Which of 14 crystals of space group R32 has a formation energy of −0.48 eV/atom, within 0.10 eV/atom? To find out, we calculate the formation energy with PBEsol in the unnamed plane-wave code, one candidate at a time.

Previous calculations provide a starting point: the mean nearest-neighbour distance of each candidate, shown here.

| candidate | mean nearest-neighbour distance (Å) |
|---|---|
| YGaO3 | 2.0623 |
| YTlO3 | 2.2190 |
| Ag5Sn | 2.9036 |
| LaTi2PbO6 | 2.0823 |
| BaZrAl2O6 | 1.9904 |
| LiTa2CuO6 | 1.9691 |
| LaScAl2O6 | 1.9577 |
| Cu5Sn | 2.5916 |
| InAu6Bi5 | 2.8393 |
| Nb3V3As2 | 2.5082 |
| Ge5Sn | 2.9274 |
| Au5Sn | 2.8960 |
| W5Mo3 | 2.5834 |
| TaV2N3 | 2.0870 |

For crystals of space group R32, earlier results show that mean nearest-neighbour distance and formation energy tend to rise together: a larger mean nearest-neighbour distance mostly means a higher formation energy. We use this to pick the next candidate. We start with InAu6Bi5, which comes out at −0.09 eV/atom. The result is above the target, so we turn to a crystal with a smaller mean nearest-neighbour distance, namely Cu5Sn (2.5916 Å), which gives 0.01 eV/atom. Contrary to the rule of thumb, Cu5Sn takes us further from the target. The mean nearest-neighbour distance is clearly not the whole story, but the search continues. As the value was above the target, Nb3V3As2 was calculated next, having a smaller mean nearest-neighbour distance, 2.5082 Å. It gave −0.42 eV/atom. That matches the target of −0.48 eV/atom, so this crystal is the one the search was after.